Which biaxial strain in the (111) plane gives ZnTe (zinc blende) an isotopically pure lattice thermal conductivity at 300 K of 13.3 W/(m K), within 0.5 W/(m K)? Each run is an r2SCAN calculation in VASP. Only the settings 0, +0.75, +1.5 and +2.25 % are open for runs.

Starting at 0 %, the result is 22.6 W/(m K).
The first run used a setting at one end of the available range, and its value came out too high. Only settings on one side remain, so the next run uses +1.5 %. It gives 15.9 W/(m K).
The last two points put the target near +2.08 % on a straight line. Run at +2.25 %, the nearest available, gives 13.1 W/(m K).
That is near enough to 13.3 W/(m K), so the search ends after three runs.